At which biaxial strain in its plane does the work function of TaSnTe4 (single layer) come to 4.989 eV, within 0.010 eV? This question is answered here with PBEsol calculations in the unnamed plane-wave code. Only the settings 0, +1, +2 and +3 % were available for the runs.

Starting at +1 %, the calculation returns 5.023 eV.

This is too high, and one run alone does not show which way to go, so a second run was made at +3 %, which gives 5.120 eV.

Drawing a straight line through the last two results, the target would be reached at about +0.3 %. The closest setting available is 0 %, and it gives 4.961 eV.

Neither 0 % nor +1 % meets the tolerance, although the target of 4.989 eV lies between their results and the two settings are neighbours. The closest result is 4.961 eV, from 0 %. Drawing a straight line between both results gives about +0.5 % for the target.